## Screening crystals of space group Fm-3m by density

Target: density of 6.997 g/cm³ ± 0.200 g/cm³ among 14 crystals of space group Fm-3m. Candidates are calculated one by one with PW91 in VASP 6.6.1. Known mean atomic mass of each candidate:

```
candidate	mean atomic mass (u)
SrSn2PbO6	62.8
K2YAuCl6	57.7
AlFe3	48.6
Cs2PbCl6	76.2
Ba2NbRuO6	56.5
Li3Y	27.4
BaCaRu2O6	47.6
Li3Zn	21.5
TiCd2SiO6	39.7
Ca2OsH6	30.7
Li3Cd	33.3
YAl3	42.5
YCd3	106.5
Ti3Sn	65.6
```

In earlier results for crystals of space group Fm-3m, mean atomic mass and density mostly rise together: a higher mean atomic mass goes with a higher density. The next candidate is chosen on that basis.

1. Starting with BaCaRu2O6: 6.285 g/cm³.
2. Too low, so a crystal with a higher mean atomic mass is next: Ba2NbRuO6 (mean atomic mass 56.5 u). It gives 6.952 g/cm³.

The result is close enough to 6.997 g/cm³, and the search ends with this crystal.